Here is the question. Which of these 11 lead-doped crystals has a change in volume per atom of 2.45 %, within 0.20 %? We calculate the change in volume per atom one candidate at a time, with CHGNet 0.3.0 in the chgnet package.

Earlier calculations already give the distance to the site's neighbours for each candidate. The table shows them.

```
candidate	crystal structure	defect	mean distance to neighbours (Å)
Al2GaInO6	R3	Pb-doped, cell of 40 atoms	2.326
LiVNiO4	Cmcm	Pb-doped, cell of 28 atoms	2.423
Cu2ZnSnSe4	I-4	Pb-doped, cell of 32 atoms	2.792
MgZnAl4O8	F-43m	Pb-doped, cell of 28 atoms	2.286
Al3Ga4As7	R3m	Pb-doped, cell of 42 atoms	2.796
Ga2SbAs	P-4m2	Pb-doped, cell of 32 atoms	2.887
Li2NbSbO6	R3	Pb-doped, cell of 40 atoms	2.545
B6P	R-3m	Pb-doped, cell of 28 atoms	2.244
CuBC4N4	P-43m	Pb-doped, cell of 40 atoms	2.538
AlInO3	R3c	Pb-doped, cell of 40 atoms	2.231
Na6S2ClO8F	Fm-3m	Pb-doped, cell of 36 atoms	2.529
```

Earlier results for lead-doped crystals show a trend. Those with a larger distance to the site's neighbours mostly have a smaller change in volume per atom. We use this to guide the choice. Take Pb-doped CuBC4N4 first. It gives 4.87 %. The value is above the target. Next comes a crystal with a larger distance to the site's neighbours: Pb-doped Ga2SbAs, at 2.887 Å. Its result is 2.40 %. That result falls inside the tolerance. The search ends here with this crystal, after two runs.